Screening crystals that contain molybdenum for a required formation energy

Using r2SCAN in GPAW 26.7.0, we calculate the formation energy of 14 crystals that contain molybdenum one by one until we find a value within 0.030 eV/atom of 0.128 eV/atom.

We already have the mean atomic mass for all candidates, as listed here.

```
candidate   structure  mean atomic mass (u)
Ru5Mo3            R32                    99
TiMo7            P2/m                    90
TaW2Mo           Ama2                   161
Ni5RhMo2         Amm2                    74
HfTiMo2N4        Pmm2                    59
TiNbMo2Si4       Pmm2                    56
WMoS3O           Imma                    65
TaMoN2          P-3m1                    76
W4MoC5             Cm                    89
RuMoCN           P3m1                    56
Al3NiPtMo        Amm2                    72
Ru5Mo3           Pmm2                    99
Ta4NbMoC6          Cm                    82
VMoC2            R-3m                    43
```

In earlier results for crystals that contain molybdenum, candidates with a higher mean atomic mass mostly showed a higher formation energy. That trend guides the selection here.

First up is WMoS3O, with a calculated formation energy of −0.762 eV/atom. That is below the target, so the next candidate should have a higher mean atomic mass: TaW2Mo, whose mean atomic mass is 161 u. It gives 0.105 eV/atom. This crystal meets the target of 0.128 eV/atom within the tolerance, so it is the one we were looking for, found after two runs.